Selecting one of the point defects in crystals that contain carbon by its change in volume per atom

This memo covers a search through 12 point defects in crystals that contain carbon for a change in volume per atom of -3.5 %, with a tolerance of 0.2 %. I run PET-OMat-S calculations in UPET on one candidate at a time. The candidates and their distances to the site's neighbours, taken from earlier calculations, are listed below.

\begin{tabular}{lrrr}
\hline
candidate & crystal structure & defect & mean distance to neighbours (Å) \\
\hline
Si5C3 & P-43m & B-doped, cell of 32 atoms & 1.937 \\
NbC & rock salt & 25\% N & 2.247 \\
Si6Ge5C & Pmm2 & Sb-doped, cell of 24 atoms & 2.593 \\
Si3Sn2C5 & P3m1 & N-doped, cell of 30 atoms & 2.007 \\
Ta3AlC2 & P6\_3/mmc & 25\% Cd & 3.107 \\
SnC & zinc blende & B-doped, cell of 32 atoms & 2.219 \\
Nb2C & CdI2 type & Bi-doped, cell of 27 atoms & 2.563 \\
Nb2W3C2N3 & P3m1 & 12.5\% Hf & 2.341 \\
HfTiC2 & Pmmn & Mo-doped, cell of 32 atoms & 2.212 \\
TaNbSi2C4 & P3m1 & Bi-doped, cell of 32 atoms & 2.315 \\
ZrHf4C5 & R-3m & 20\% B & 2.440 \\
TiTaC2 & R-3m & P-doped, cell of 28 atoms & 2.380 \\
\hline
\end{tabular}

For point defects in crystals that contain carbon, earlier results link a larger distance to the site's neighbours to a larger change in volume per atom in most cases. That guided which candidate I took.

For Nb2W3C2N3 with 12.5% Hf, the first candidate, I get 0.4 %.

The value lies above the target, which points to a smaller distance to the site's neighbours. The next candidate is B-doped Si5C3, with 1.937 Å, and it yields -3.4 %.

This crystal meets the criterion, so I stopped after two runs.